The question is which of 8 crystals that contain chlorine reaches an isotopically pure lattice thermal conductivity at 300 K of 2.2 W/(m K), within 0.1 W/(m K). Candidates are calculated one after another using PBEsol in GPAW 26.7.0.

Each candidate and its transverse speed of sound, computed earlier:

| candidate | structure | transverse speed of sound (km/s) |
|---|---|---|
| Na2BrCl | P4/mmm | 2.2 |
| Cs2PtCl6 | Fm-3m | 1.3 |
| BaCl2 | fluorite | 1.9 |
| Sr2PCl | R-3m | 2.5 |
| Ca3AsCl3 | Pm-3m | 3.2 |
| Ca3PCl3 | Pm-3m | 3.5 |
| CaClF | P4/nmm | 3.1 |
| Ca2PCl | R-3m | 3.1 |

The choice follows earlier results for crystals that contain chlorine: those with a higher transverse speed of sound mostly have a higher isotopically pure lattice thermal conductivity at 300 K as well.

First candidate: Ca2PCl, with an isotopically pure lattice thermal conductivity at 300 K of 2.4 W/(m K). That is too high, so the next candidate should have a lower transverse speed of sound: Na2BrCl, with 2.2 km/s, which gives 2.2 W/(m K). Done. Na2BrCl gives 2.2 W/(m K), within range of 2.2 W/(m K), after two runs.